This entry determines the shear strain between [110] and [001] at which Ca3PCl3 (Pm-3m) attains a band gap of 3.410 eV, within a tolerance of 0.006 eV. The calculations use G0W0@PBE and were run in VASP 6.6.1. Structural relaxation preceded these calculations and was carried out with PBEsol. It should be understood that results can be obtained solely at 0, +1.2, +2.4 and +3.6 %.

A first calculation at 0 % yields 3.446 eV. The search began at a setting at the edge of the range, where the value proved too high. This leaves settings on a single side, of which +1.2 % comes next. Its result is 3.407 eV. The run at +1.2 %, giving 3.407 eV, satisfies the target of 3.410 eV. In all, two runs were made.